At which pressure does the lattice parameter c of WSi2 (I4/mmm) come to 7.77 Å, within 0.01 Å? Calculations with PBE in CP2K are used to answer this. Only the settings 0, 5, 10 and 15 GPa were available for the runs.

A first run is made at 0 GPa and gives 7.86 Å. So far the result is too high, and because pressure usually shortens the lattice parameters, the search moves to 10 GPa. There the calculation gives 7.77 Å. This is within the tolerance, and the search ends after two runs.